Which isotropic strain gives KMgF3 (cubic perovskite) a pressure of −5.26 GPa, within 0.20 GPa? To find out, we calculate the pressure with PBEsol in the unnamed plane-wave code at several settings. We can carry out runs at +0.6, +1.2, +1.8, +2.4 and +3 % and at no other settings.

The search opens with a run at +1.8 %, which gives −3.43 GPa.
So far the value is too high. Physics gives a clear hint here: compressing the lattice raises the pressure. Following that hint, we move to +2.4 % and obtain −4.38 GPa.
The last two points, joined by a straight line, reach the target at about +2.96 %. At +3 %, the nearest setting, the result is −5.25 GPa.
This is within the tolerance, and the search ends here after three runs.

For reference, every run from the steps above is collected in the following table, in the order in which it was made.

```
strain (%)  pressure (GPa)
1.8                  −3.43
2.4                  −4.38
3                    −5.25
```